Runs with PET-MAD-S 1.6 in UPET determine at which share of S replaced by Se the lattice parameter b of Mo2TeS3 (single layer) comes to 5.74 Å, within 0.01 Å. The settings open to calculation are 0, 33.3, 66.7 and 100 %, and no others.

Starting at 0 % gives 5.67 Å. Run one, at the limit of the range, gave too low a value, which leaves the settings on one side. Of these, 66.7 % is next and yields 5.80 Å.

A straight line through the last two runs reaches the target at about 36 %. The nearest available setting, 33.3 %, gives 5.73 Å. This is within the tolerance. The search is complete after three runs.